**Finding the biaxial strain in its plane that gives In2SeS (single layer) a chosen band gap**

We want the biaxial strain in its plane that brings the band gap of In2SeS (single layer) to 1.79 eV, to within 0.03 eV. Calculations with PBEsol in GPAW with local orbitals are used to find it. The geometries used here come from an earlier relaxation with r2SCAN. The workflow can run calculations only at -1.2, 0, +1.2 and +2.4 %.

The first run, at +2.4 %, gives 1.16 eV. With the first result too low and the first setting already at the edge of the range, there is only one direction left to search. Running 0 % next gives 1.57 eV. Drawing a straight line through the last two results, we expect the target near -1.3 %. We run the closest available setting, -1.2 %, and get 1.79 eV. That is close enough to 1.79 eV to fall within the tolerance, and the search stops after three runs.